Finding a crystal with a required mean nearest-neighbour distance among crystals that contain zirconium

Here we search 14 crystals that contain zirconium for one with a mean nearest-neighbour distance of 2.5920 Å, accepting a deviation of 0.0060 Å. The calculations, made one candidate at a time, use r2SCAN+D3(BJ) in VASP. The table below gives the mean atomic mass of each candidate, which is known in advance.

| candidate | structure | mean atomic mass (u) |
|---|---|---|
| ZrSnSe4 | P2/m | 87.64 |
| Zr3TeSe5 | P3m1 | 88.46 |
| ZrSnS4 | P3m1 | 56.36 |
| ZrTaSe4 | P-3m1 | 98.01 |
| ZrSeS | P-3m1 | 67.42 |
| ZrHf2S6 | P-3m1 | 71.17 |
| ZrSn3S8 | P2/m | 58.65 |
| ZrSe2 | R-3m | 83.06 |
| ZrTaSe2S2 | Pm | 82.37 |
| ZrSeS | P6_3mc | 67.42 |
| ZrTaSe4 | P2/m | 98.01 |
| ZrSn2Se3S3 | Cm | 73.53 |
| ZrSeS | R3m | 67.42 |
| ZrSnSeS3 | P3m1 | 64.18 |

Among crystals that contain zirconium, a higher mean atomic mass has mostly gone together with a larger mean nearest-neighbour distance in earlier results. This helps us decide which candidate to try next. To begin with, we calculate ZrSn3S8 and find a mean nearest-neighbour distance of 2.5603 Å. This is too low, so we next choose a crystal with a higher mean atomic mass: ZrSeS (P-3m1), whose mean atomic mass is 67.42 u. It gives 2.6457 Å. A straight line through the last two results places the target at a mean atomic mass of about 61.91 u. Of the remaining candidates, ZrSnSeS3 comes nearest, with 64.18 u, and it gives 2.5929 Å. This is the crystal we were looking for, and the search ends here after three runs.